Looking for a target volume per atom among crystals of space group C2/m that contain oxygen

This search goes through 11 crystals of space group C2/m that contain oxygen to find one with a volume per atom of 13.19 Å³, within 0.20 Å³. The volume per atom is calculated for one candidate at a time, using PBE+U in VASP 6.6.1. We already have the mean atomic mass for each candidate, so we list it here:

| candidate | mean atomic mass (u) |
|---|---|
| Li3CoNi4O8 | 27.7 |
| Mg3NiP2O9 | 22.5 |
| Rb2Cr2Sb2O7 | 48.5 |
| Na3Co3TeO8 | 33.4 |
| NaLiVO3 | 21.5 |
| Cs2Cr6O13 | 37.4 |
| V7TlO12 | 37.6 |
| Na2Nb4Mn2O13 | 35.0 |
| FeNiW2O8 | 50.9 |
| Na3Cr6O13 | 26.8 |
| BaTb2Co2O7 | 57.1 |

Among crystals of space group C2/m that contain oxygen, a higher mean atomic mass has mostly gone together with a larger volume per atom in earlier results, which helps guide the choice here.

The first candidate, Mg3NiP2O9, gives 11.36 Å³.

That is too low, so we pick a crystal with a higher mean atomic mass next: Li3CoNi4O8, whose mean atomic mass is 27.7 u. It gives 8.74 Å³.

The result for Li3CoNi4O8 moved away from the target, against the rule of thumb, so the mean atomic mass is not all that counts here. We carry on with the search. Since that falls short, we go for a higher mean atomic mass. FeNiW2O8, with a mean atomic mass of 50.9 u, gives 13.31 Å³.

So this crystal matches within the tolerance, and the search stops here.